Using r2SCAN in VASP, the lattice parameter b of Si3Ge3N8 (Cc) is calculated at several values of the pressure until it comes to 13.4195 Å, within 0.0200 Å. Possible runs are restricted to the settings 0, 5, 10 and 20 GPa.

Starting at 0 GPa, the value comes out as 13.8120 Å. The value so far is too high. Since pressure usually shortens the lattice parameters, the next setting should lie on the side that corrects this, so the next run uses 5 GPa. It gives 13.7040 Å. Drawing a straight line through the last two points puts the target near 18.2 GPa. We run at 20 GPa, the closest setting, and get 13.4202 Å. This is within the tolerance, so the search stops here.

The runs made so far are gathered in the following table, in order.

| pressure (GPa) | b (Å) |
|---|---|
| 0 | 13.8120 |
| 5 | 13.7040 |
| 20 | 13.4202 |